The task is to find, among 13 crystals that contain lutetium, a crystal whose band gap is 4.650 eV within 0.200 eV. Calculations with optB88-vdW in VASP treat one candidate after another. Before these calculations, the crystal structures had been relaxed with r2SCAN.

Each candidate's mean atomic mass is already available, as listed here.

```
candidate           mean atomic mass (u)
LuYTl6 (P4/mmm)                      186
LaLuSe3 (Pnma)                       110
Lu2Se3 (Immm)                        117
LaLuNb2S8 (I-4)                       63
Ba2LuTaO6 (P4/mmm)                    73
LuInPd (P-62m)                       132
Lu2Si2O7 (C2/m)                       47
LuSi (Cmcm)                          102
LaLuGa2O6 (I-42m)                     55
LuRh3B2 (P6/mmm)                      84
Lu2TaNbO8 (P2)                        63
Lu4Zn2CuIr (R-3m)                    136
LaLuRh6B4 (P6/mmm)                    81
```

Earlier results for crystals that contain lutetium show that those with a higher mean atomic mass mostly have a smaller band gap. This guides the choice among the candidates.

For LaLuGa2O6, calculated first, the result is 3.909 eV. The result is below the target. We turn to Lu2Si2O7, whose mean atomic mass is lower at 47 u, and obtain 4.737 eV. Its value matches the target of 4.650 eV within the tolerance, so this is the crystal the search looked for.